Among 11 films that contain tungsten, we seek one whose surface energy is 3.14 J/m² within 0.09 J/m², calculating candidates one by one with PBE in VASP.

Earlier calculations give the mean nearest-neighbour distance of each candidate, listed in the table below.

| candidate | crystal structure | film | mean nearest-neighbour distance (Å) |
|---|---|---|---|
| WMo3N2(100) | Imm2 | 8.4 Å | 2.0801 |
| TiWN(11-20) | P3m1 | 4.5 Å | 1.9989 |
| Ta2WSi6(001) | C222 | 6.6 Å | 2.5796 |
| ZnWO4(001) | P2/c | 7.5 Å | 1.8461 |
| VWCN(11-20) | R3m | 9.1 Å | 1.9881 |
| WMo3(0001) | R-3m | 5.5 Å | 2.5347 |
| WMo(100) | Cmmm | 6.3 Å | 2.6118 |
| PdWSi(010) | Pnma | 3.6 Å | 2.4231 |
| NbW2Mo3(010) | Cmm2 | 4.5 Å | 2.5694 |
| WSiGe(001) | Cmcm | 9.3 Å | 2.5589 |
| TiWO4(100) | Cmmm | 10.0 Å | 1.9185 |

Within films that contain tungsten, those with a larger mean nearest-neighbour distance have mostly shown a higher surface energy in earlier results, and the selection follows this rule.

First, ZnWO4(001) is calculated, giving a surface energy of 0.95 J/m². With the result below the target, the search moves to a larger mean nearest-neighbour distance and takes WMo(100) (2.6118 Å), which gives 3.57 J/m². A linear estimate from the last two results places the target near a mean nearest-neighbour distance of 2.4861 Å. The closest remaining candidate is WMo3(0001) (2.5347 Å), which yields 3.18 J/m². The search therefore ends here, with this crystal as the one sought.